The question is which biaxial strain in the (0001) plane brings the density of K2Zn2CO (P-6m2) to 3.48 g/cm³, within 0.01 g/cm³. Runs with PBE in Quantum ESPRESSO 7.5 are used to find it. The calculations are available only at the following settings: -1, 0, +1 and +2 %.

The first run, at 0 %, gives 3.44 g/cm³.

It is known that stretching a crystal usually lowers its density. With the current value too low, this fixes the side on which the next setting lies. The run at -1 % gave 3.48 g/cm³.

The result meets the target of 3.48 g/cm³ within the tolerance. No further run is needed, and the search ends after two runs.